We ask which of 9 crystals that contain copper has a formation energy of −0.5035 eV/atom, within 0.0200 eV/atom. We compute the formation energy for one candidate at a time with r2SCAN in VASP.

The table gives the mean nearest-neighbour distance of the candidates, taken from earlier calculations.

| candidate | mean nearest-neighbour distance (Å) |
|---|---|
| CoCu (CsCl type) | 2.4383 |
| ZrCuAgHgS4 (I-4) | 2.3814 |
| Ga2CuAgSe4 (P1) | 2.4050 |
| HfCuSn (P6_3mc) | 2.6795 |
| ZnCuAgSnSe4 (C2) | 2.4745 |
| MgCuSb (half-Heusler) | 2.6786 |
| In3CuSb2S2 (P-4m2) | 2.5874 |
| CuPt (P3m1) | 2.5889 |
| Sc2Al3InCu3O12 (Cm) | 1.9183 |

The choice of candidates follows a trend in earlier results for crystals that contain copper. There, a larger mean nearest-neighbour distance mostly comes with a higher formation energy.

The search begins with ZrCuAgHgS4. Its formation energy is −0.7390 eV/atom. The result undershoots. A larger mean nearest-neighbour distance should help, so we take CoCu (2.4383 Å). It returns 0.3035 eV/atom. By a linear estimate, the target corresponds to a mean nearest-neighbour distance of about 2.3943 Å. Ga2CuAgSe4, at 2.4050 Å, is the nearest remaining choice. It yields −0.4910 eV/atom. It matches −0.5035 eV/atom within the tolerance. The search ends after three runs.